At which biaxial strain in the (001) plane does the mean nearest-neighbour distance of BaSrZr2O6 (Cmcm) reach 2.210 Å, within 0.003 Å? We answer this with rigid-ion Morse calculations in LAMMPS 22 Jul 2025. Only the settings -1.6, -0.8, 0, +0.8 and +1.6 % are admissible for the calculations.

Starting from 0 %, the calculation gives 2.237 Å. -1.6 % is chosen next because the value is too high and stretching a crystal usually moves its atoms apart. This run gives 2.209 Å. This value falls inside the tolerance, which concludes the search. An interpolation between runs gives about -1.543 % for exactly 2.210 Å.